Task: search 13 films with (10-10) faces for a surface energy of 0.58 J/m² within 0.10 J/m², running PET-MAD-S 1.6 in UPET for one candidate at a time.

From earlier calculations, the candidates have the following values of mean nearest-neighbour distance.

| candidate | crystal structure | film | mean nearest-neighbour distance (Å) |
|---|---|---|---|
| AuSn(10-10) | NiAs type | 11.5 Å | 2.8089 |
| InP(10-10) | wurtzite | 3.6 Å | 2.4843 |
| TaNbC2(10-10) | R-3m | 4.5 Å | 2.0518 |
| Ti2Ga(10-10) | P6_3/mmc | 7.7 Å | 2.6173 |
| PtPb(10-10) | NiAs type | 3.8 Å | 2.7840 |
| CuAuSn2(10-10) | P-3m1 | 14.9 Å | 2.6571 |
| AlAgO2(10-10) | P6_3/mmc | 5.0 Å | 1.9026 |
| LiAgF2(10-10) | R-3m | 4.3 Å | 1.8953 |
| KSnAs(10-10) | P6_3mc | 7.1 Å | 2.8621 |
| YSc2N3(10-10) | P-3m1 | 8.5 Å | 2.0993 |
| Pd2Si(10-10) | P-62m | 11.2 Å | 2.4244 |
| BaMg2(10-10) | P6_3/mmc | 5.7 Å | 3.2688 |
| Al6Cu2Ru(10-10) | P-3m1 | 7.1 Å | 2.4292 |

Use the trend found earlier for films with (10-10) faces: a larger mean nearest-neighbour distance mostly means a lower surface energy. The first candidate is BaMg2(10-10), with a surface energy of 0.47 J/m². Too low, so the next pick has a smaller mean nearest-neighbour distance: KSnAs(10-10), 2.8621 Å, giving 0.64 J/m². The search ends here: this crystal is the one sought, after two runs.